Which pressure gives ZnPbTe2 (I4/mcm) a volume per atom of 26.18 Å³, within 0.09 Å³? Runs with AM05 in SIESTA 5.4.2 settle this. The available settings are 0, 1, 2, 3 and 4 GPa. Runs cannot be performed anywhere else.

The first run, at 0 GPa, gives 27.86 Å³. The value so far is too high. Since pressure lowers the volume per atom, the next setting to try is 1 GPa, which gives 27.27 Å³.

A straight line through the last two runs reaches the target at about 2.8 GPa. The nearest available setting is 3 GPa, which gives 26.33 Å³. The step was in the correct direction yet fell short, so we move further, to 4 GPa, and obtain 25.90 Å³. The search ends without a match. Settings 3 GPa and 4 GPa sit next to each other and bracket 26.18 Å³, but both miss the tolerance. Of the two, 3 GPa comes closest with 26.33 Å³. Interpolating linearly gives an estimate of about 3.3 GPa for the target.